# Searching among crystals of space group I-4 for a chosen band gap

The aim is to find which of 11 crystals of space group I-4 has a band gap of 3.58 eV, within 0.10 eV. The band gap is calculated with AM05 in VASP, one candidate at a time. The crystal structures used here had been relaxed beforehand with PBEsol.

Each candidate's mean atomic mass, which is already available, is given in the table below.

| candidate | mean atomic mass (u) |
|---|---|
| BaCaW2O8 | 56.09 |
| Si4SnC5 | 29.11 |
| NaCuRe2O8 | 48.91 |
| CaMgW2Se8 | 88.65 |
| Si5GeN8 | 23.22 |
| CaMgMo2Se8 | 74.00 |
| ZrSi4C5 | 26.36 |
| Si4GeC5 | 24.50 |
| NaAuRe2O8 | 60.03 |
| In5As4P | 90.48 |
| Si4PbC5 | 37.96 |

Earlier results for crystals of space group I-4 show that those with a higher mean atomic mass mostly have a smaller band gap. This trend guides the choice of the next candidate.

The search starts with ZrSi4C5. Its calculated band gap is 1.78 eV. As the result falls short of the target, we turn to a crystal with a lower mean atomic mass, namely Si5GeN8 (23.22 u), which yields 3.63 eV. This crystal meets the requirement, and the search is complete after two runs.